Si5GeN8 (Pm): solving for the biaxial strain in the (010) plane at a wanted density

Question: at what biaxial strain in the (010) plane does the density of Si5GeN8 (Pm) reach 3.58 g/cm³, within 0.01 g/cm³? I answered this with PET-OMat-S+D3(BJ) calculations in UPET 0.3.1. Only -1.2, 0, +1.2 and +2.4 % can be run, and nothing in between.

A first run at -1.2 % yields 3.65 g/cm³. The value so far is too high. Since stretching a crystal usually lowers its density, the next setting to try is 0 %, which gives 3.58 g/cm³. This meets the target within the tolerance. Total: two runs.